Which of 8 crystals of three elements has a Fermi velocity of 3.2 ×10⁵ m/s, within 0.1 ×10⁵ m/s? Candidates were calculated one at a time using r2SCAN+SOC in the unnamed code.

The table below gives the known mean atomic mass for every candidate.

<table>
<tr><th>candidate</th><th>structure</th><th>mean atomic mass (u)</th></tr>
<tr><td>MoSiC2</td><td>R3m</td><td>37</td></tr>
<tr><td>NbSiC2</td><td>R3m</td><td>36</td></tr>
<tr><td>ScPd2Sn</td><td>Heusler</td><td>94</td></tr>
<tr><td>TiPd2Sn</td><td>Heusler</td><td>95</td></tr>
<tr><td>Al2SbAs</td><td>P4/mmm</td><td>63</td></tr>
<tr><td>VSiC2</td><td>R3m</td><td>26</td></tr>
<tr><td>LuPd2Sn</td><td>Heusler</td><td>127</td></tr>
<tr><td>WSiC2</td><td>R3m</td><td>59</td></tr>
</table>

Among crystals of three elements, earlier data showed mean atomic mass and Fermi velocity mostly rising together: a higher mean atomic mass usually meant a higher Fermi velocity. Candidates were picked accordingly.

A first calculation for LuPd2Sn returned 6.0 ×10⁵ m/s. Too high. The next candidate, WSiC2, had a lower mean atomic mass (59 u) and gave 3.4 ×10⁵ m/s. Since the value exceeded the target, MoSiC2 was chosen for its lower mean atomic mass of 37 u. The result was 3.2 ×10⁵ m/s. The requirement was met, and no further crystals were examined.